### VW2MoS8 (P3m1): pressure required for a specified density

The task is to find the pressure at which the density of VW2MoS8 (P3m1) reaches 6.28 g/cm³, within 0.01 g/cm³. Each run is a PBE+D3(BJ) calculation in VASP 6.6.1. Runs are available only at the following settings: 0, 0.5, 1, 1.5 and 2 GPa.

The initial run is made at 1.5 GPa and gives 6.40 g/cm³. 1 GPa is chosen next because the value is too high and pressure raises the density. The calculation returns 6.34 g/cm³. Drawing a straight line through the last two results puts the target near 0.50 GPa. The next run uses 0.5 GPa and gives 6.29 g/cm³. The result matches the target 6.28 g/cm³ within the tolerance, so no further runs are needed.